## Finding the biaxial strain in the (001) plane that gives WMo (CsCl type) a target mean nearest-neighbour distance

At which biaxial strain in the (001) plane does the mean nearest-neighbour distance of WMo (CsCl type) come to 2.7542 Å, within 0.0020 Å? We answer this with TPSS calculations in VASP 6.6.1. Runs are available at -1, 0, +1 and +2 % and at no other setting.

The first run, at 0 %, gives 2.7307 Å. The value so far is too low. Since stretching a crystal usually moves its atoms apart, the search moves to +1 %, which gives 2.7426 Å.

A straight line through the last two runs reaches the target at about +2.0 %. The nearest available setting, +2 %, gives 2.7552 Å. That meets the target of 2.7542 Å within the tolerance, and the search stops after three runs.

The next table gives each run from the description above in its original order.

```
strain (%)  mean nearest-neighbour distance (Å)
0                                        2.7307
1                                        2.7426
2                                        2.7552
```